Calculations with MACE-MPA-0+D3(BJ) in MACE 0.3.16 were used to find which of 12 crystals that contain arsenic has an elastic constant C11 of 397.36 GPa, within 8.00 GPa. We calculated one candidate at a time. The following table reports, for each candidate, the volume per atom obtained in earlier calculations.

| candidate | volume per atom (Å³) |
|---|---|
| AlGaIn3As5 (R3m) | 26.25 |
| GaAs (wurtzite) | 22.94 |
| In3TlCdAs4Se (R3m) | 29.08 |
| Al4SbAsP2 (R3m) | 22.54 |
| BAs (wurtzite) | 13.75 |
| Y4As2S3 (P-6m2) | 24.98 |
| In2AsP (R3m) | 27.23 |
| InAs (zinc blende) | 28.74 |
| InTl3CdAs4Se (R3m) | 29.65 |
| NbAs (I4_1md) | 16.93 |
| Ga6As5N (P3m1) | 20.96 |
| AlGa4As5 (I-4m2) | 22.84 |

The search is guided by a trend seen in earlier results for crystals that contain arsenic. In these, a larger volume per atom is mostly accompanied by a lower elastic constant C11. For the first candidate, InTl3CdAs4Se, the elastic constant C11 came out as 71.63 GPa. The last result fell short of the target. We therefore moved to a smaller volume per atom and calculated NbAs (16.93 Å³), obtaining 402.29 GPa. It is therefore the crystal that was looked for. The search required two runs.